This search looked for a crystal among 12 crystals of space group P3m1 with a minimum optical phonon frequency of 46.6 cm⁻¹, within 4.0 cm⁻¹. The minimum optical phonon frequency was computed one candidate at a time, with LDA in VASP 6.6.1.

For each candidate, the mean nearest-neighbour distance was known from earlier calculations. The values were as follows.

| candidate | mean nearest-neighbour distance (Å) |
|---|---|
| Si5Ge3 | 2.3647 |
| CdPbTe2 | 2.8490 |
| In3AsP2 | 2.5391 |
| AlGa2N3 | 1.9067 |
| Zn2TeSe | 2.4655 |
| Cd2SeS | 2.5295 |
| Zn2TeS | 2.3778 |
| Mg2TeS | 2.5110 |
| HfSiC2 | 1.9346 |
| LiBTe2 | 2.3045 |
| Si7PbC8 | 1.8893 |
| GaAlP2 | 2.3441 |

Earlier results showed a trend for crystals of space group P3m1: those with a larger mean nearest-neighbour distance mostly had a lower minimum optical phonon frequency. This guided which candidate was tried.

The search began with AlGa2N3. Its minimum optical phonon frequency came out as 123.0 cm⁻¹.

This was too high, so a crystal with a larger mean nearest-neighbour distance was chosen next: Zn2TeSe, whose mean nearest-neighbour distance was 2.4655 Å. It gave 42.3 cm⁻¹.

A linear estimate based on the last two results gave a mean nearest-neighbour distance of about 2.4357 Å. The closest remaining candidate, Zn2TeS at 2.3778 Å, gave 49.7 cm⁻¹.

Since this was close enough to 46.6 cm⁻¹, this crystal was the one looked for and the search ended after three runs.